### Search among crystals of three elements for a target minimum direct gap

We look for a crystal among 13 crystals of three elements with a minimum direct gap of 0.445 eV, to within 0.070 eV. Each run covers one candidate, with PBE+SOC in GPAW. Relaxation of the structures was done earlier, with PBEsol. Each candidate's mean atomic mass is known beforehand:

| candidate | structure | mean atomic mass (u) |
|---|---|---|
| SiSnC2 | P-4m2 | 42.70 |
| SrCd2As2 | P-3m1 | 92.46 |
| Sc3GaO6 | R3 | 30.06 |
| ZrSnC2 | P-4m2 | 58.49 |
| AlIn2P3 | I-4m2 | 58.26 |
| Zn3Te2Se | P3m1 | 88.39 |
| AlInAs2 | R3m | 72.91 |
| GaAlAs2 | P-4m2 | 61.64 |
| GaIn3O6 | R3 | 51.02 |
| GeSnO4 | F-43m | 42.56 |
| GaIn2P3 | I-4m2 | 65.38 |
| BaTiO3 | P4mm | 46.64 |
| AlInP2 | R3m | 50.94 |

For crystals of three elements, earlier results link a higher mean atomic mass mostly to a smaller minimum direct gap. The next candidate is chosen accordingly.

The first calculation, for AlIn2P3, gives 1.323 eV.

This is too high, so next is a crystal with a higher mean atomic mass: AlInAs2, with 72.91 u. It gives 0.465 eV.

This crystal is therefore the one looked for. Search complete after two runs.